### Searching crystals that contain lead for a crystal with a chosen maximum zone-centre phonon frequency without LO shift

Which of 11 crystals that contain lead has a maximum zone-centre phonon frequency without LO shift of 596.96 cm⁻¹, within 20.00 cm⁻¹? To find out, the maximum zone-centre phonon frequency without LO shift is calculated with PBEsol in the unnamed code, one candidate at a time.

Previous calculations supply the starting point here, namely the volume per atom of each candidate:

| candidate | volume per atom (Å³) |
|---|---|
| SnPbO3 (cubic perovskite) | 13.5 |
| SiPbAs2 (I-42d) | 24.2 |
| ZnNiPb2 (P-3m1) | 20.7 |
| ZrNb2Pb3O9 (Cm) | 13.6 |
| TiNbPb2O6 (P4/mmm) | 12.6 |
| Hg3Pb3Te4Se2 (P3m1) | 37.7 |
| PbSb2O6 (P-31m) | 14.7 |
| Pb3TeSeS (P3m1) | 29.0 |
| AuPb4 (Ccce) | 28.2 |
| CaPbO3 (R-3) | 14.4 |
| Si3Sn2Pb3 (P3m1) | 27.7 |

Past results for crystals that contain lead suggest that a larger volume per atom mostly comes with a lower maximum zone-centre phonon frequency without LO shift. The search leans on that tendency when picking candidates.

First in line is Pb3TeSeS, with a calculated maximum zone-centre phonon frequency without LO shift of 189.05 cm⁻¹. That is too low, so the next candidate should have a smaller volume per atom: ZrNb2Pb3O9, with 13.6 Å³. It gives 704.72 cm⁻¹. On a linear estimate from the last two results, the target lies at a volume per atom near 16.8 Å³. PbSb2O6, with 14.7 Å³, is the closest of the remaining crystals and gives 629.75 cm⁻¹. Since the value is above the target, the search moves to a crystal with a larger volume per atom, namely ZnNiPb2 (20.7 Å³), which gives 202.31 cm⁻¹. After four runs, the search ends without a match. Judging by the results gathered so far and the rule that steered the search, the crystal we are looking for should have its volume per atom somewhere between 14.7 Å³ and 20.7 Å³, yet none of the candidates still untried falls in that window. The nearest result came from PbSb2O6, at 629.75 cm⁻¹.